Among 9 crystals of two elements, we want one whose Fermi velocity comes to 5.97 ×10⁵ m/s, within 0.08 ×10⁵ m/s. The calculations use optB88-vdW in Quantum ESPRESSO 7.5, one candidate at a time. The crystal structures themselves come from an earlier relaxation with PBE+D3(BJ), a separate method.

We already have the mean atomic mass for all candidates, as listed here:

| candidate | mean atomic mass (u) |
|---|---|
| InSe (zinc blende) | 96.9 |
| TiTe2 (CdI2 type) | 101.0 |
| IrTe2 (CdI2 type) | 149.1 |
| ZrTe2 (CdI2 type) | 115.5 |
| RhTe2 (CdI2 type) | 119.4 |
| ZrCl (R-3m) | 63.3 |
| HfTe2 (CdI2 type) | 144.6 |
| PdTe2 (CdI2 type) | 120.5 |
| InSe (P6_3/mmc) | 96.9 |

Here is a helpful pattern from earlier results: among crystals of two elements, the mean atomic mass and the Fermi velocity mostly rise together. So we let the mean atomic mass guide our choice.

First we calculate ZrCl and get a Fermi velocity of 2.25 ×10⁵ m/s.

The value is below the target. We move to a higher mean atomic mass and pick HfTe2, with 144.6 u, which gives 4.99 ×10⁵ m/s.

That is too low, so next we try a crystal with a higher mean atomic mass: IrTe2, whose mean atomic mass is 149.1 u. It gives 5.94 ×10⁵ m/s.

So the answer is IrTe2, with a value of 5.94 ×10⁵ m/s. That took three runs in all.